Control of minimum direct gap in SnF4 (I4/mmm) by number of layers

At which number of layers does the minimum direct gap of SnF4 (I4/mmm) reach 5.2 eV, within 0.1 eV? This is answered by calculations with r2SCAN+rVV10 in VASP 6.6.1. The structures were not relaxed with the method used here but were obtained earlier with r2SCAN+D3(BJ). For this question, the available settings are 1, 2, 3 and 4 layers only.

A first calculation at 2 layers gives 4.7 eV. The value is below the target. Since a single point gives no direction, a second run follows at 1 layer. It gives 5.2 eV. The run at 1 layer gives 5.2 eV, close enough to 5.2 eV. The search ends here after two runs.